Which biaxial strain in the (0001) plane gives BAs (wurtzite) the minimum direct gap we want

So for BAs (wurtzite), we're looking for the biaxial strain in the (0001) plane where the minimum direct gap comes out at 2.47 eV, within 0.05 eV. The runs are G0W0@PBE, done in ABINIT. Structures first, then these numbers. The structures were relaxed with PBEsol. We can't pick any setting we like. We can run at -1.2, 0, +1.2 and +2.4 %, and only there.

Let's begin at 0 %. We get 2.75 eV. The value is too high. To see which way it moves, we need a second run. At -1.2 % it's 3.06 eV. The straight line through the last two results reaches the target near +1.1 %. So next is +1.2 %, the closest we have. That gives 2.45 eV. Close enough to 2.47 eV. We can stop.